The objective is a band gap of 3.304 eV for MgSe (wurtzite), to within 0.040 eV, by adjusting the share of Se replaced by S. Each run is a PBEsol calculation in VASP. Calculations are available only at the following settings: 0, 33.3, 50, 83.3 and 100 %.

At 50 %, the initial run gives 2.853 eV.

Since the result falls short of the target and the direction is not yet known, a further run is made at 83.3 %, giving 3.142 eV.

As the last step was in the right direction but too small, the setting is advanced to 100 %. The result is 3.314 eV.

This satisfies the tolerance, and the search is concluded.

The following table records all runs described above, in chronological order.

| share replaced (%) | band gap (eV) |
|---|---|
| 50 | 2.853 |
| 83.3 | 3.142 |
| 100 | 3.314 |